Among 12 crystals that contain cadmium, I looked for one with a shear modulus of 28.53 GPa to within 1.00 GPa. The calculations were done with MACE-MPA-0 in MACE, one candidate at a time. We already have the formation energy of each candidate from earlier calculations. I have listed them here:

```
candidate            formation energy (eV/atom)
MgCd3Se2S2 (P-42m)                        -0.81
TiCdTeO2 (P4/mmm)                         -1.52
Cd2TeSe (P3m1)                            -0.55
La2CdSi (Amm2)                            -0.47
CdPb2S3 (P-3m1)                           -0.52
In2Cd2O5 (P6_3/mmc)                       -1.43
Cd4Se3S (Pm-3m)                           -0.49
ZnCdO2 (Cmmm)                             -1.32
Mg2ZnCd2CuO6 (Cm)                         -1.62
Cd2SnO4 (Pbam)                            -1.48
MgCdGeSnO6 (R3)                           -1.85
Mg2Zn2CdSe5 (Imm2)                        -0.91
```

In earlier results for crystals that contain cadmium, the ones with a higher formation energy were mostly the ones whose shear modulus was lower, and that guided the order of the search.

1. The first calculation, for La2CdSi, gave 21.62 GPa.
2. Too low, so the search moved to a lower formation energy. The next candidate, Cd2TeSe with -0.55 eV/atom, gave 12.62 GPa.
3. Against the rule of thumb, Cd2TeSe took the result further from the target. So the formation energy is only part of the picture, and the search continues. Since the result is below the target, I moved to a lower formation energy and took Mg2Zn2CdSe5 (-0.91 eV/atom), which gave 18.99 GPa.
4. From the two latest results, a straight line suggests a formation energy of roughly -1.45 eV/atom. Among the remaining candidates, In2Cd2O5 is closest with -1.43 eV/atom. Its result was 25.65 GPa.
5. Drawing a straight line through the last two results, the target should lie near a formation energy of -1.65 eV/atom. The closest remaining candidate is Mg2ZnCd2CuO6 (-1.62 eV/atom), which gave 28.43 GPa.

That matches the target of 28.53 GPa within the tolerance, so this is the crystal I was looking for. It took five runs to find it.